We want the lattice parameter b of BaSrTi2O6 (Amm2) to come to 5.505 Å, give or take 0.005 Å, and we look for the pressure that does this. Each run is a PBEsol calculation in VASP. The available settings are 0, 2, 4, 6 and 8 GPa, and no others can be used for a run.

We begin with 4 GPa, which gives 5.529 Å. The current value is too high, and since pressure usually shortens the lattice parameters, we choose 8 GPa for the next run. It yields 5.490 Å.

Fitting a straight line through the last two results gives about 6.5 GPa. The next run is at 6 GPa, as close as we can get, and it gives 5.508 Å. This is close enough to 5.505 Å, so the search is complete after three runs.